Adjusting biaxial strain in the (10-10) plane to reach a chosen volume per atom in CoPtO2 (R-3m)

The aim of this search is to find the biaxial strain in the (10-10) plane at which the volume per atom of CoPtO2 (R-3m) reaches 10.43 Å³, within 0.03 Å³. Each setting is checked by a calculation with PBEsol in the unnamed plane-wave code. The available settings are -1.5, 0, +1.5 and +3 %, and runs at any other setting are not possible.

Starting at 0 %, the workflow obtains 10.09 Å³. The latest result is too low. The next setting is taken from the side indicated by the fact that stretching a crystal usually gives it more volume, so the search proceeds to +3 %, where the value is 10.43 Å³. With this, the target of 10.43 Å³ is met within the tolerance, and no further runs are needed.